# Finding the biaxial strain in the (001) plane at which CaS (rock salt) reaches the wanted volume per atom

At what biaxial strain in the (001) plane does the volume per atom of CaS (rock salt) come to 21.138 Å³, within 0.060 Å³? The runs below, done with PET-OMAD-S+D3(BJ) in UPET 0.3.1, answer this. Keep in mind that we can run it at -1.5, -0.75, 0, +0.75 and +1.5 %, and at no other setting.

I started at 0 %, which gave 21.437 Å³.

The value so far is too high. Since stretching a crystal usually gives it more volume, the next setting belongs on the side that corrects this, so I tried -0.75 %, which gives 21.153 Å³.

With 21.153 Å³ at -0.75 %, the target is met. In all, this took two runs.